The task is to find, among 9 crystals that contain barium, a crystal with a formation energy of -1.8394 eV/atom, within 0.1000 eV/atom. The formation energy is computed for one candidate after another, using MACE-MPA-0 in MACE 0.3.16. The table lists the volume per atom of each candidate. These values come from earlier calculations.

| candidate | volume per atom (Å³) |
|---|---|
| Ba2CuO3 (Immm) | 17.520 |
| Ba2LaTi3O8 (P4/mmm) | 13.669 |
| Ba2SrZrTi2O9 (Cmmm) | 13.616 |
| BaRu2O6 (P-31m) | 15.648 |
| BaSr3Hg2Bi4 (Cm) | 37.865 |
| BaSrHfRuO6 (F-43m) | 13.730 |
| BaSrHfPbO6 (P4_2/mmc) | 15.255 |
| BaScSiGe (Amm2) | 27.206 |
| Ba2TaIrO6 (P4/mmm) | 14.064 |

Earlier results give us a guide for crystals that contain barium. The volume per atom and the formation energy mostly rise together in them. So a larger volume per atom points to a higher formation energy.

We start with Ba2LaTi3O8. The calculation gives -3.1625 eV/atom. That value is too low. A larger volume per atom should help, so we try BaScSiGe (27.206 Å³). The result is -0.4830 eV/atom. From the last two points, a straight line predicts a volume per atom of roughly 20.353 Å³. The nearest remaining crystal is Ba2CuO3, with 17.520 Å³. It yields -2.0690 eV/atom. Step one is to fix the range. By the search rule and the results so far, the volume per atom of the wanted crystal lies between 17.520 Å³ and 27.206 Å³. Step two is to compare the untried candidates with this range. No candidate falls within it. The closest result stays with Ba2CuO3, at -2.0690 eV/atom.